The aim is a crystal among 14 crystals that contain gallium whose formation energy is −0.422 eV/atom, within 0.020 eV/atom. The formation energy is obtained with PBE in VASP for one candidate after another.

For each candidate, the mean atomic mass is known in advance:

```
candidate            mean atomic mass (u)
Al2Ga3InAs4N2 (Cm)                     59
Al2Ga2SbN3 (P3m1)                      45
Ti6GaBSb (P-6)                         54
AlGa2In3Sb6 (P31m)                    103
BaZrGa2Pb2 (Amm2)                     130
Ho3GaCo3Ge8 (Pm-3m)                    88
AlGa3In4PN7 (Pm)                       52
AlGa3Bi3P (Cm)                        112
GaIn3As3P (R3m)                        84
LiGaTe2 (R-3m)                         83
NdV16Ga12 (R3m)                        62
GaInSe3 (R-3)                          84
CaGa2Si2O8 (P-3c1)                     28
Hf2MnGa2Si (Pbcm)                      97
```

Among crystals that contain gallium, a higher mean atomic mass has mostly gone with a higher formation energy in earlier results. The search uses this to pick the next candidate. First, GaIn3As3P is calculated: −0.229 eV/atom. The result exceeds the target. LiGaTe2, whose mean atomic mass is lower at 83 u, follows and gives −0.441 eV/atom. This is the crystal sought. The search took two runs.